Target: a formation energy of -1.482 eV/atom ± 0.040 eV/atom. Candidates: 15 crystals of space group Pm. Method: PET-OMAD-S, UPET 0.3.1, one candidate per run.

Values of volume per atom from earlier calculations are given for all candidates in the table below.

| candidate | volume per atom (Å³) |
|---|---|
| Pb4TeSeS2 | 29.074 |
| Y2Al3Ga3N8 | 11.977 |
| AlGa2BP4 | 17.795 |
| TaNbTe5 | 34.509 |
| Hg2Pb6Se5S3 | 27.060 |
| Mg5Zn5AgAu | 17.567 |
| Al2Ga2P3N | 17.773 |
| ZrTiMo2Si8 | 14.384 |
| Sn2Pb2TeSeS2 | 28.005 |
| Sc4Ga3PN8 | 12.333 |
| Ti3NbSi4 | 14.647 |
| Sr6CaLa7 | 40.893 |
| AlIn5B2P8 | 20.765 |
| Sc4Al3GaN8 | 9.961 |
| Ga5InAs4N2 | 19.168 |

Among crystals of space group Pm, earlier calculations indicate that a larger volume per atom usually goes with a higher formation energy, and the search is guided accordingly.

TaNbTe5 is calculated first, giving a formation energy of 0.035 eV/atom. Since the value lies above the target, Sc4Al3GaN8 is chosen for its smaller volume per atom of 9.961 Å³. Its result is -1.501 eV/atom. This crystal meets the target of -1.482 eV/atom, which concludes the search after two runs.